PET-OMat-S calculations in UPET are run on 13 crystals of three elements, one at a time, until one shows a bulk modulus of 154 GPa within 7 GPa. The table lists the mean nearest-neighbour distance of each candidate, taken from earlier calculations.

\begin{tabular}{lrr}
\hline
candidate & structure & mean nearest-neighbour distance (Å) \\
\hline
MnFe2Co9 & P4/mmm & 2.494 \\
CrCoB8 & C2/m & 1.784 \\
Li8TeS3 & Pm-3m & 2.538 \\
Co3Ni2Si10 & Immm & 2.305 \\
InAu2Sb3 & Imm2 & 2.740 \\
VSiC2 & Pm & 1.921 \\
Eu3BiP & P-6m2 & 2.984 \\
Lu2Al8Co & P4/mmm & 2.729 \\
CrCoGe2 & P2\_1 & 2.394 \\
SrAl2Ag & P4/mmm & 2.953 \\
TiCo8W3 & P3m1 & 2.452 \\
Ni3SeO6 & R3 & 1.902 \\
CoNiRu & I4mm & 2.510 \\
\hline
\end{tabular}

Earlier calculations on crystals of three elements show mean nearest-neighbour distances and bulk moduli mostly moving in opposite directions: a larger mean nearest-neighbour distance tends to come with a lower bulk modulus. The search relies on this.

The first calculation, for CrCoB8, gives a bulk modulus of 264 GPa. The value is too high. Moving to a larger mean nearest-neighbour distance, we take Co3Ni2Si10, whose mean nearest-neighbour distance is 2.305 Å, and obtain 155 GPa. This crystal is the one that was looked for, so the search ends after two runs.